The task: find the biaxial strain in its plane at which Sn2SeS (single layer) has an electron affinity of 2.962 eV, give or take 0.005 eV. Each trial is a PBE0@PBE calculation run in GPAW 26.7.0. The atomic positions and cell shapes were taken from a relaxation with PBEsol. For this exercise, a calculation can be done at 0, +0.75, +1.5 and +2.25 %, but not in between or beyond these values.

As a starting point we take +1.5 %, which gives 2.913 eV. The result falls short, and we do not yet know which way to move. Trying +0.75 % gives 2.859 eV. From the last two results, a straight line suggests about +2.18 %. So we try +2.25 %, the nearest available setting. The result is 2.963 eV. We are within the tolerance now, and the search stops.